### Searching among crystals that contain sodium for a prescribed band gap

Among 10 crystals that contain sodium, a crystal with a band gap of 1.7 eV within 0.1 eV is sought. The candidates are calculated one after another with LDA in VASP. The geometries used here had been obtained beforehand by relaxation with r2SCAN.

Known values of the mean atomic mass for the candidates are collected in the following table.

```
candidate          mean atomic mass (u)
Rb2NaAlF6 (Fm-3m)                 33.49
Na2PtC2 (P-3m1)                   53.02
Na2PdC2 (P-3m1)                   35.28
NaSbO3 (R-3)                      38.55
Na3PO4 (Pnma)                     20.49
NaZr2BiO6 (R3)                    51.04
NaHg (R-3m)                      111.79
NaLuSeS (I4_1md)                  77.25
Na2HfZnO4 (C2/m)                  44.23
KNaBr2 (P-3m1)                    55.47
```

The choice of candidates was guided by earlier results for crystals that contain sodium, according to which those with a higher mean atomic mass mostly show a smaller band gap. For KNaBr2, the first crystal calculated, the band gap comes out as 3.8 eV. To lower the result, a crystal with a higher mean atomic mass is selected: NaLuSeS (77.25 u). Its calculation yields 1.7 eV. This crystal meets the target within the tolerance and is thus the one being looked for.